The question is at which pressure the lattice parameter a of GaCuSe2 (I-42d) reaches 5.5135 Å, within 0.0050 Å. Calculations with r2SCAN in the unnamed plane-wave code answer it. Calculations are available only at 0, 1, 2, 3 and 4 GPa, so the answer must be chosen from these settings.

A first calculation at 2 GPa yields 5.5574 Å.

Because pressure usually shortens the lattice parameters, a value that is too high calls for a move to 4 GPa. That setting gives 5.5133 Å. The result is within the tolerance, which ends the search after two runs.